# Search over biaxial strain in the (11-20) plane for a prescribed in-plane stress in Tl3AsS3 (R3m)

The aim is to find the biaxial strain in the (11-20) plane at which the in-plane stress of Tl3AsS3 (R3m) equals 0.531 GPa to within 0.070 GPa. Calculations were performed with PBEsol in CP2K. The computed settings are restricted to -2, -1, +1 and +2 %.

The first run, at −1 %, gives −0.407 GPa. It is known that more stretching needs more tensile stress. As the value so far is too low, the next run used +1 % and yielded 0.385 GPa. Moving on in the same direction to +2 % gives 0.734 GPa. Neither +1 % nor +2 %, which are neighbouring settings, gives a result within the tolerance of the target, although the target of 0.531 GPa lies between their results. The closer of the two is +1 %, at 0.385 GPa. The target would be reached at about +1.4 % on a straight line between them.